Which of 10 films with (11-20) faces has an ionisation energy of 4.490 eV, to within 0.100 eV? We calculate the ionisation energy with PBE in GPAW 26.7.0, one candidate at a time. The band gap of each candidate is known from earlier calculations and is listed below.

| candidate | crystal structure | film | band gap (eV) |
|---|---|---|---|
| GaInS3(11-20) | R3c | 6.4 Å | 1.19 |
| Al2GaSb3(11-20) | P3m1 | 4.4 Å | 1.31 |
| Li2ICl(11-20) | R-3m | 4.0 Å | 4.38 |
| YAlN2(11-20) | R3m | 6.8 Å | 1.38 |
| AlInSbAs(11-20) | R3m | 8.7 Å | 0.92 |
| ZnHgS2(11-20) | P3m1 | 4.0 Å | 2.17 |
| ZnCdTe2(11-20) | P3m1 | 6.7 Å | 1.90 |
| CdMoSnO6(11-20) | P312 | 5.3 Å | 2.46 |
| CaGaGeH(11-20) | P3m1 | 10.4 Å | 0.53 |
| CaAl2Ge2(11-20) | P-3m1 | 8.4 Å | 0.35 |

We let earlier results for films with (11-20) faces guide the choice. In those, a larger band gap mostly came with a higher ionisation energy. The search opens with YAlN2(11-20). Its ionisation energy is 3.515 eV. The result is below the target. We therefore try ZnHgS2(11-20), with a larger band gap of 2.17 eV, and obtain 6.115 eV. By a straight-line estimate, we want a band gap of about 1.68 eV. The remaining candidate closest to this is ZnCdTe2(11-20), at 1.90 eV, and it gives 5.475 eV. After three runs, the search ends without a match. Taken together, the results so far and the rule that guided the search place the wanted crystal at a band gap between 1.38 eV and 1.90 eV, yet none of the untried candidates falls in that range. The closest result was that of YAlN2(11-20), at 3.515 eV.